### Change in volume per atom of SnSe2 (CdI2 type) as a function of pressure

At which pressure does the change in volume per atom of SnSe2 (CdI2 type) reach -6.51 %, within 0.80 %? LDA calculations in CP2K answer this. The entries for this crystal cover 2, 4, 6 and 8 GPa and no other settings.

At 6 GPa, the starting point, the result is -11.30 %.
Since the result falls short of the target and a single run cannot show the direction, 4 GPa is tried next. The result is -8.74 %.
By linear estimate from the last two runs, the target lies near 2.3 GPa. The run at 2 GPa, the closest setting available, gives -4.94 %.
The target of -6.51 % lies between the results for 2 GPa and 4 GPa, which are neighbouring settings, but neither result is within the tolerance. The closest is 2 GPa, with -4.94 %. A straight line between the two results reaches the target at about 2.8 GPa.